Picking a crystal by its mean nearest-neighbour distance from crystals of space group I-4m2

The goal is a mean nearest-neighbour distance of 2.7198 Å, to within 0.0400 Å, among 11 crystals of space group I-4m2. Candidates are calculated one after another with r2SCAN in VASP.

The candidates and their known mean atomic mass:

| candidate | mean atomic mass (u) |
|---|---|
| LiLaTa2O7 | 56 |
| In2AgAsTe2 | 111 |
| Hf2WSiO8 | 58 |
| TiSi | 38 |
| SnBi2Te4 | 150 |
| LiLaV2O7 | 33 |
| GaIn2Sb3 | 111 |
| TiNbSiGeO8 | 31 |
| In2CuPSe2 | 80 |
| Zr2Ge2SnC | 76 |
| LiLaNb2O7 | 40 |

In earlier results for crystals of space group I-4m2, mean atomic masses and mean nearest-neighbour distances mostly rise together: a higher mean atomic mass, a larger mean nearest-neighbour distance. The selection follows this trend.

The calculation for In2CuPSe2, the first candidate, yields 2.4888 Å. The result is below the target. We move to a higher mean atomic mass and take In2AgAsTe2 (111 u), which gives 2.7221 Å. This is the crystal that was looked for. Total: two runs.